Exercise: at which share of Cl replaced by Br does the lattice parameter a of YTaCl8 (P2) reach 6.378 Å, within 0.008 Å? We answer this with SevenNet-l3i5+D3(BJ) calculations in SevenNet. Consider only 0, 37.5, 50, 87.5 and 100 %, since runs at any other setting are not possible here.

The first run, at 87.5 %, gives 6.570 Å. The first value lies above the target. A second run at 50 % is needed to find the direction, and it yields 6.399 Å. The change was in the right direction but insufficient. Continuing to 0 % gives 6.322 Å. Drawing a straight line through the last two results puts the target near 36 %. The closest setting available is 37.5 %. It gives 6.380 Å. The tolerance is satisfied, and the search is complete.

The following table lists each run in turn, from first to last.

```
share replaced (%)	a (Å)
87.5	6.570
50	6.399
0	6.322
37.5	6.380
```